For CaTiMoO6 (P312), we look for the strain along [0001] under uniaxial stress that brings the band gap to 2.970 eV, within 0.005 eV. Each run uses r2SCAN in VASP. We can only run calculations at -2, -1, 0, +1 and +2 %, so those are the settings we have to work with.

Running first at 0 %, we get 2.997 eV. That is too high, and one run doesn't tell us which way to go, so we try +2 % next, which gives 3.046 eV. A straight line through our last two results says about −1.1 %. We pick −1 %, the setting nearest to it, and get 2.971 eV. We now hit 2.970 eV within the tolerance, which finishes the search after three runs.

This table collects the runs described above, in the order we did them.

| strain (%) | band gap (eV) |
|---|---|
| 0 | 2.997 |
| 2 | 3.046 |
| −1 | 2.971 |